One candidate at a time, the density of states near the Fermi level of 13 crystals that contain lanthanum is calculated with PBE in VASP until one lies within 0.030 states/eV per atom of 0.902 states/eV per atom. Before these calculations, all structures were relaxed with PBEsol. Already known for all candidates, the mean atomic mass is listed below.

| candidate | structure | mean atomic mass (u) |
|---|---|---|
| LaCrGe2 | Cmcm | 84.0 |
| La3Mg | Cu3Au type | 110.3 |
| CsLaTiNbO6 | F-43m | 50.9 |
| RbLaTiNbO6 | F-43m | 46.1 |
| NaLaTiNbO6 | F-43m | 39.9 |
| LiLaTiNbO6 | F-43m | 38.3 |
| CaLaPd4Ge4 | C2/m | 89.5 |
| LaCdCuAu | F-43m | 128.0 |
| KLaTiNbO6 | F-43m | 41.5 |
| LaNi2Ge2 | I4/mmm | 80.3 |
| LaCo2P2 | I4/mmm | 63.7 |
| LaAl3Au | I4mm | 83.4 |
| La2ScTiO6 | P4/mmm | 46.7 |

Among crystals that contain lanthanum, a higher mean atomic mass has mostly gone with a higher density of states near the Fermi level in earlier results. The choice of candidates follows this trend. The first candidate is LaAl3Au, with a density of states near the Fermi level of 0.258 states/eV per atom. Since the result is below the target, the next candidate has a higher mean atomic mass. The choice is LaCdCuAu (128.0 u), which gives 0.883 states/eV per atom. Thus the crystal being looked for is found after two runs.